The question addressed was at which pressure the density of MgH2 (rutile) attains 1.782 g/cm³, within 0.020 g/cm³. It was answered by vdW-DF-C09 calculations performed with SIESTA. For this search, computations are limited to the settings 0, 4, 8 and 16 GPa.

At 0 GPa, a value of 1.427 g/cm³ was obtained in the first run. So far the result is too low. It is known that pressure raises the density. Accordingly, 4 GPa is chosen as the next setting, and 1.533 g/cm³ is obtained.

The last two results, joined by a straight line, place the target at about 13.4 GPa. At 16 GPa, the nearest setting available, 1.780 g/cm³ was obtained. The tolerance is met, and the search is concluded with three runs in total.